This entry searches 9 crystals of space group P-3m1 for one with a lattice thermal conductivity at 300 K of 2.72 W/(m K), within 0.60 W/(m K). Candidates are calculated one by one with PET-MAD-S 1.6 in UPET 0.3.1.

Earlier calculations give the transverse speed of sound of each candidate:

```
candidate   transverse speed of sound (km/s)
Ba3HfSn2O9                               3.7
CaCd2As2                                 2.3
BaCa2Sb2                                 2.2
YAl2N3                                   5.2
Ba3TiSn2O9                               4.0
Lu2InN3                                  3.2
Sc2AlN3                                  6.2
Sc2InN3                                  4.7
Ba3ZrSn2O9                               3.9
```

Trend for crystals of space group P-3m1: higher transverse speed of sound, mostly higher lattice thermal conductivity at 300 K. Used to guide the search.

First candidate: Ba3TiSn2O9, with 7.04 W/(m K). That is too high. So the next candidate has a lower transverse speed of sound: Lu2InN3, with 3.2 km/s. It gives 19.01 W/(m K). The rule of thumb fails for Lu2InN3. Its result lies further from the target. Other things than the transverse speed of sound matter too. Search continues. A lower transverse speed of sound should lower the result, so BaCa2Sb2 (2.2 km/s) is calculated next, giving 2.80 W/(m K). This is the one that was looked for, with the target of 2.72 W/(m K) met.